The aim is a strain normal to the plane of 0.70 % for TiW2 (Cmmm), with a tolerance of 0.10 %. The required biaxial strain in the (001) plane is located by a series of EAM calculations in LAMMPS. The settings considered here are restricted to -1.5, -0.75, +0.75 and +1.5 %.

An initial run is made at -1.5 % and results in 1.00 %.

It is known that a crystal that is stretched in a plane usually gets thinner across it. With the current value too high, the calculation was therefore repeated at -0.75 %, which yielded 0.50 %. Between the neighbouring settings -1.5 % and -0.75 %, the computed values pass the target of 0.70 %, but neither is within the tolerance. The smallest deviation is found for -0.75 %, at 0.50 %. Interpolating linearly between the two gives an estimate of about -1.05 % for the target.